This page records a search among 13 crystals that contain scandium for a band gap of 3.100 eV, with a tolerance of 0.100 eV. Each candidate is calculated in turn with r2SCAN in GPAW 26.7.0. The mean nearest-neighbour distance of each candidate is already known from earlier calculations and is listed below.

| candidate | mean nearest-neighbour distance (Å) |
|---|---|
| Sc3InB (Pm-3m) | 2.534 |
| ScTaSn2O6 (Fm-3m) | 2.164 |
| ScTaO4 (I4_1md) | 1.980 |
| BaScGeF (P4/nmm) | 2.710 |
| ScZn3B (Pm-3m) | 2.258 |
| ScNbCS (R3m) | 2.332 |
| Y2Sc2AlInN6 (Cm) | 2.232 |
| ScF3 (R-3c) | 2.017 |
| ScPt (CsCl type) | 2.849 |
| ScCl2 (fluorite) | 2.751 |
| RbScSe2 (R-3m) | 2.909 |
| KScNb2O6 (I-42m) | 2.103 |
| ScNbPb2O6 (Amm2) | 2.020 |

For crystals that contain scandium, previous results suggest that the band gap is usually smaller when the mean nearest-neighbour distance is larger. This steers the search.

1. We start with Y2Sc2AlInN6, which gives 1.227 eV.
2. This is below the target, so we move to a crystal with a smaller mean nearest-neighbour distance, namely ScF3 (2.017 Å), which gives 7.183 eV.
3. The linear estimate from the last two results is a mean nearest-neighbour distance of about 2.164 Å. The closest remaining candidate is ScTaSn2O6, at 2.164 Å, which gives 2.215 eV.
4. The last two results, taken on a straight line, reach the target at a mean nearest-neighbour distance of approximately 2.138 Å. The candidate closest to this value is KScNb2O6 (2.103 Å), for which the result is 0.000 eV.
5. Against the rule of thumb, KScNb2O6 ends up further from the target. The mean nearest-neighbour distance is therefore only part of the picture, and the search continues. Since the value is too low, a crystal with a smaller mean nearest-neighbour distance comes next. That is ScNbPb2O6, at 2.020 Å, and it yields 3.140 eV.

That makes this the crystal we were after, and the search is complete.